The aim is to identify which of 10 crystals of space group Cm has a density of 4.626 g/cm³, within 0.200 g/cm³. The density is calculated for one candidate at a time with r2SCAN in VASP 6.6.1. Known values of the mean atomic mass for all candidates are given in the following table.

| candidate | mean atomic mass (u) |
|---|---|
| Ga6SbAs3P2 | 68.90 |
| Ti5NbC3N3 | 34.19 |
| Al8In2As5P5 | 48.75 |
| Ga7InAs7P | 72.39 |
| MgZrO3 | 32.71 |
| ZnBeTeS | 58.51 |
| Mg4TeS3 | 40.12 |
| AlGaIn2N4 | 47.80 |
| In4Ni5Sn | 87.15 |
| Zr4HfPd2WSi8 | 72.80 |

The choice of candidates is guided by earlier results for crystals of space group Cm, in which a higher mean atomic mass mostly goes with a higher density.

The search begins with In4Ni5Sn, giving 8.742 g/cm³. As the last result is too high, Mg4TeS3, with a lower mean atomic mass (40.12 u), was calculated next and gave 2.661 g/cm³. Joining the last two results by a straight line, the target corresponds to a mean atomic mass of approximately 55.32 u. The calculation for ZnBeTeS, the nearest remaining candidate at 58.51 u, gave 4.667 g/cm³. This crystal reproduces 4.626 g/cm³ within the tolerance and is therefore the one that was looked for.